Goal: find the pressure that gives Li2TaNbO6 (R3) an effective hole mass of 1.667 mₑ, to within 0.003 mₑ. Method: rev-vdW-DF2 in CP2K. The atomic positions and cells were first relaxed with PBE. Runs are possible only at 0, 2.5, 5, 7.5 and 10 GPa.

The search begins at 0 GPa, where the value is 1.844 mₑ. The first run used the setting at one end of the range, and its value came out too high. Only settings on one side remain, so 5 GPa is next. It gives 1.730 mₑ.

The linear estimate from the last two runs is about 7.8 GPa. We take 7.5 GPa, the closest available setting. The result is 1.676 mₑ. Not far enough yet. The next run goes on to 10 GPa. It gives 1.668 mₑ. The tolerance is met, and no further run is needed.

Table of runs, in the order made:

| pressure (GPa) | hole mass (mₑ) |
|---|---|
| 0 | 1.844 |
| 5 | 1.730 |
| 7.5 | 1.676 |
| 10 | 1.668 |